This search looked for the thickness of a film with (110) faces that brought the minimum direct gap of InP (zinc blende) to 0.97 eV, within 0.04 eV, using LDA calculations in Quantum ESPRESSO. The crystal structures had been relaxed with PBEsol before these calculations. Only 4.2, 8.3, 12.5 and 16.6 Å were available as settings for the runs.

A first run was made at 8.3 Å, giving 1.16 eV. The result lay above the target, and a second point was needed to find the direction. At 16.6 Å the value was 0.84 eV.

The runs at 8.3 Å and 16.6 Å bracketed the target. A run at 12.5 Å, between the two, gave 0.95 eV. This met the target within the tolerance. In all, three runs were made.

Every run mentioned above appears in the table below, in the order it was made.

```
thickness (Å)  minimum direct gap (eV)
8.3                               1.16
16.6                              0.84
12.5                              0.95
```